**Tuning the band gap of SiGeO4 (Cmmm) through the biaxial strain in the (001) plane**

The aim of this part of the work was to locate the biaxial strain in the (001) plane for which the band gap of SiGeO4 (Cmmm) equals 5.47 eV within a tolerance of 0.03 eV. The calculations were carried out with G0W0@PBEsol in VASP 6.6.1. Prior to these calculations, the crystal structures were relaxed with PBEsol. Since runs are possible only at 0, +1, +2 and +3 %, the answer is restricted to these values.

An initial calculation at 0 % yields 5.57 eV. With the first run at the edge of the range giving too high a value, the search could continue in one direction only, and the run at +2 % then gave 5.27 eV. Drawing a straight line through the last two points suggests that the target is reached at roughly +0.7 %. At the nearest available setting, +1 %, the calculation yields 5.40 eV. Between the neighbouring settings 0 % and +1 % the result passes the target of 5.47 eV, yet neither setting gives a value within the tolerance, so the search concluded without a match. The nearer result belongs to +1 % (5.40 eV), and interpolating linearly suggests the target would be met at about +0.6 %.